We searched for the strain along [110] under uniaxial stress that brings the minimum optical phonon frequency of ReO3 (ReO3 type) to 352 cm⁻¹ within 1 cm⁻¹, using PET-OMAD-S in UPET. Runs are available only at -2.25, -1.5, -0.75 and 0 %.

At 0 %, the starting value is 358 cm⁻¹.

Since the first run was already at an end of the range and came out too high, all remaining settings lie on one side. -0.75 % is next and gives 352 cm⁻¹.

This lies close enough to the target of 352 cm⁻¹, and the search is complete after two runs.